Out of 12 crystals of space group I4/mmm, I looked for one with a density of 2.21 g/cm³, within 0.50 g/cm³. Each candidate was calculated in turn using MACE-MPA-0 in MACE.

For each candidate, the known mean atomic mass is shown in the table below.

| candidate | mean atomic mass (u) |
|---|---|
| AlCu5Au2 | 92 |
| ZrPt8 | 184 |
| Ta2Se5 | 108 |
| La2As | 118 |
| Ni2Pt | 104 |
| Ni4Ir5 | 133 |
| Sc3In2N5 | 43 |
| ScNi2Si2 | 44 |
| CaPd2As2 | 81 |
| NiIrRu2 | 113 |
| Ca4P2O | 34 |
| As2SeO2 | 52 |

Previous results indicate that, for crystals of space group I4/mmm, those with a higher mean atomic mass tend to have a higher density as well. I used this to select the candidates.

The first candidate is CaPd2As2, and its density comes out as 6.90 g/cm³. The value is above the target, so the next candidate has a lower mean atomic mass. This is ScNi2Si2 (44 u), which gives 5.19 g/cm³. Since the result is too high, I moved to Ca4P2O, whose mean atomic mass is lower at 34 u, and this gives 2.54 g/cm³. This is within the tolerance, so this crystal is the one that was being looked for.